## Adjusting biaxial strain in the (010) plane to reach a specified band gap in Sn2S3 (Pnma)

For Sn2S3 (Pnma), the biaxial strain in the (010) plane is varied until the band gap comes to 0.487 eV, within 0.007 eV. The calculations use LDA in VASP. Before these calculations, all structures were relaxed with rVV10. The choice of setting is restricted to 0, +1, +2 and +3 %.

At 0 %, the result is 0.441 eV. Too low at the extreme setting, so the next run moves inward. At +1 % the result is 0.486 eV. This matches the target within tolerance. Two runs in total.